We look for the share of Se replaced by S that gives PbSe (single layer) a mean nearest-neighbour distance of 2.7257 Å, to within 0.0060 Å. Each run is a PBE calculation in GPAW. For this search, the available settings are 0, 37.5, 50, 75 and 100 %. Values in between cannot be calculated.

First try: 75 %. This gives 2.7071 Å. That is too low. One run does not show which way to go. So a second run follows at 100 %. It gives 2.6927 Å. Draw a straight line through the last two results. It hits the target at about 43 %. We run the nearest setting, 37.5 %, and get 2.7376 Å. The linear estimate from the last two runs is 54 %. Nearest to that is 50 %, which gives 2.7230 Å. That is close enough to 2.7257 Å. The search stops after four runs.